Which biaxial strain in the (001) plane gives Ga2InSbAs2 (Imm2) a mean nearest-neighbour distance of 2.484 Å, to a tolerance of 0.001 Å? Runs with LDA in CP2K settle the question. Only the settings -2, -1, 0, +1 and +2 % may be used for the runs.

A first run at 0 % gives 2.499 Å.

The search has so far produced a value that is too high. Because stretching a crystal usually moves its atoms apart, it proceeds to −2 %, where the result is 2.485 Å.

That result lies within the tolerance, and the search is complete.